The search covers 12 molybdenum-doped crystals that contain cobalt and stops at one whose change in volume per atom is 2.4 %, within 0.2 %. Calculations use PBEsol in VASP, one candidate per run. Values of the distance to the site's neighbours, known from earlier calculations, are available for every candidate:

```
candidate   crystal structure                      defect  mean distance to neighbours (Å)
TiNbCo4                 F-43m  Mo-doped, cell of 24 atoms                             2.74
Al4CoNiRu2               R-3m  Mo-doped, cell of 32 atoms                             2.57
NbCoPb           half-Heusler  Mo-doped, cell of 24 atoms                             2.56
HfCo2             cubic Laves  Mo-doped, cell of 24 atoms                             2.42
TaNbCo6                P4/mmm  Mo-doped, cell of 32 atoms                             2.50
TiCo2             cubic Laves  Mo-doped, cell of 24 atoms                             2.73
TiCo3              Cu3Au type  Mo-doped, cell of 32 atoms                             2.48
ZrCo2Si2               I4/mmm  Mo-doped, cell of 25 atoms                             2.92
CrAlCo2               Heusler  Mo-doped, cell of 32 atoms                             2.46
TaCo2             cubic Laves  Mo-doped, cell of 24 atoms                             2.38
VCoSb            half-Heusler  Mo-doped, cell of 24 atoms                             2.46
AlCo                CsCl type  Mo-doped, cell of 32 atoms                             2.44
```

Earlier results for molybdenum-doped crystals that contain cobalt show that those with a larger distance to the site's neighbours mostly have a smaller change in volume per atom. The search uses this to choose the next candidate.

The first candidate is Mo-doped TaNbCo6, with a change in volume per atom of −0.5 %.

The result is too low, so the next candidate has a smaller distance to the site's neighbours: Mo-doped TaCo2, with 2.38 Å. It gives 2.3 %.

This crystal is the one that was looked for, and the search ends after two runs.